### Finding the pressure that gives SrS (rock salt) a chosen minimum direct gap

Let's find the pressure at which the minimum direct gap of SrS (rock salt) hits 3.356 eV, within 0.008 eV. We use CP2K with PBE for each run. The list of possible settings is short: 0, 1, 2, 3 and 4 GPa. Nothing outside that list can be run.

Starting at 0 GPa, we get 3.379 eV.
Since the first run sat at one end of the range and its value was already too high, there is only one direction left to go. So we move to 1 GPa, which gives 3.339 eV.
We end up with 0 GPa and 1 GPa, two neighbouring settings whose results bracket 3.356 eV without either falling within the tolerance. The closer one is 1 GPa, at 3.339 eV. A straight line between them crosses the target at about 0.6 GPa.